# Selecting a crystal by mean nearest-neighbour distance among crystals of space group F222

Task: among 13 crystals of space group F222, find one with a mean nearest-neighbour distance of 2.5707 Å (tolerance 0.0100 Å). Method: MACE-MPA-0, in MACE, one candidate per run. The mean atomic mass of each candidate is already known:

```
candidate   mean atomic mass (u)
Mg2CuAuSi2                 60.88
TiNbSi4                    42.19
Sc2Ta2GaAs                 99.41
Na4SeSO8                   23.64
ZrTiSi2Ge2                 56.75
VSiGe                      50.55
TiVSi2Ge2                  50.04
TiAl4W                     56.61
TiVSi4                     35.19
ScVAl2Sb2                  65.56
HfVAl2Sb2                  87.82
ScVSi4                     34.71
HfNiSi2Ge2                 73.10
```

Earlier results for crystals of space group F222 show that those with a higher mean atomic mass mostly have a larger mean nearest-neighbour distance. This guides the choice among the candidates.

Starting with HfVAl2Sb2, the mean nearest-neighbour distance comes out as 2.8060 Å. Too high, so a crystal with a lower mean atomic mass is next: ScVAl2Sb2, with mean atomic mass 65.56 u. It gives 2.8336 Å. Result for ScVAl2Sb2: further from the target, against expectation from mean atomic mass. The search continues nonetheless. Since the last result is too high, the next candidate has a lower mean atomic mass: TiNbSi4, at 42.19 u, giving 2.5681 Å. The result matches the target 2.5707 Å, so this is the crystal looked for. The search stops after three runs.